**Adjustment of pressure to reach a specified minimum direct gap for ZrO2 (fluorite)**

The pressure required for the minimum direct gap of ZrO2 (fluorite) to reach 3.823 eV, within a tolerance of 0.004 eV, is located by a series of PBE runs in FLEUR. Runs could be performed at 0, 1.5, 3 and 6 GPa only.

The first run, at 1.5 GPa, gives 3.759 eV. Being too low, this value is followed by a second run at 6 GPa, which is needed to determine the direction of change and gives 3.824 eV.

The target of 3.823 eV is thus met at 6 GPa, with 3.824 eV, after two runs. If the runs are interpolated, exactly 3.823 eV is reached at about 5.93 GPa.